Among 12 crystals of space group P4/mmm, we look for one with a formation energy of -2.05 eV/atom, within 0.10 eV/atom. We calculate candidates one by one with PBEsol in VASP 6.6.1. For each candidate, the table gives the known mean atomic mass.

| candidate | mean atomic mass (u) |
|---|---|
| Cs2AgBiBr6 | 106.2 |
| CsCu4S3 | 60.4 |
| Li4In2SbAs | 56.8 |
| La2MgGeO6 | 47.1 |
| TaNbMo6 | 106.2 |
| Ca2TiCrO6 | 27.6 |
| CdSnSeO2 | 68.4 |
| HfTiC2 | 62.6 |
| Mg6AgAu | 56.3 |
| CaZrCo2O6 | 34.5 |
| Ca2CdNiO6 | 34.7 |
| Nd2FeRhO6 | 54.3 |

For crystals of space group P4/mmm, earlier results link a higher mean atomic mass to a higher formation energy in most cases. We let this steer the search.

We begin the search with CdSnSeO2 and obtain -0.76 eV/atom. That is too high, so we turn to a crystal with a lower mean atomic mass: Ca2CdNiO6, with 34.7 u. It gives -1.33 eV/atom. Too high. A lower mean atomic mass should help, so we try Ca2TiCrO6 (27.6 u) and get -2.84 eV/atom. A linear estimate from the last two results points to a mean atomic mass of about 31.3 u. We take CaZrCo2O6, at 34.5 u the closest remaining candidate, and obtain -1.99 eV/atom. This is the crystal we are looking for, so the search stops here.